Among 15 crystals that contain aluminium, one with a formation energy of -0.724 eV/atom (tolerance 0.040 eV/atom) is sought. Candidates are calculated one after the other with LDA in Quantum ESPRESSO 7.5.

The table below gives the mean nearest-neighbour distance of the candidates, as obtained in earlier calculations.

| candidate | structure | mean nearest-neighbour distance (Å) |
|---|---|---|
| Al2SbAs | R3m | 2.496 |
| AlRu | CsCl type | 2.559 |
| Al4Se3S | P3m1 | 2.399 |
| TiAl2 | Cmcm | 2.695 |
| Al7Pd3 | Im-3m | 2.530 |
| Al3Ga3Sb5P | P3m1 | 2.553 |
| Al3InN4 | Cmmm | 2.048 |
| YScAl2N4 | Pmm2 | 2.084 |
| AlBAsN | P3m1 | 1.780 |
| AlBPN | P3m1 | 1.755 |
| AlBSbN | P3m1 | 1.836 |
| Al2BiSb | P-4m2 | 2.669 |
| Al2Ru3Mo3 | R32 | 2.469 |
| AlRe3 | Fm-3m | 2.634 |
| Al3AsN4 | P-43m | 1.926 |

Among crystals that contain aluminium, a larger mean nearest-neighbour distance has mostly gone together with a higher formation energy in earlier results. The search uses this as a guide.

For AlBSbN, the first crystal calculated, the result is -0.325 eV/atom. To bring the value down, we go to a smaller mean nearest-neighbour distance. The candidate AlBPN, at 1.755 Å, gives -0.928 eV/atom. A straight line through the last two results places the target at a mean nearest-neighbour distance of about 1.782 Å. The closest remaining candidate is AlBAsN (1.780 Å), which gives -0.714 eV/atom. This crystal is the one sought, and the search ends with three runs in total.